The mean nearest-neighbour distance of GeSe (single layer) is to reach 2.504 Å, within 0.001 Å, by a suitable choice of biaxial strain in its plane. Calculations with PBEsol in GPAW 26.7.0 find it. The available settings are limited to -2, -1, 0, +1 and +2 %.

At +1 %, the first run gives 2.501 Å. This is too low, and one run cannot show which way to go, so a second run is made at −1 %. It gives 2.507 Å. Drawing a straight line through the last two points puts the target near 0.0 %. We run the nearest setting, 0 %, and get 2.504 Å. The result meets the target 2.504 Å within the tolerance, so no further run is needed.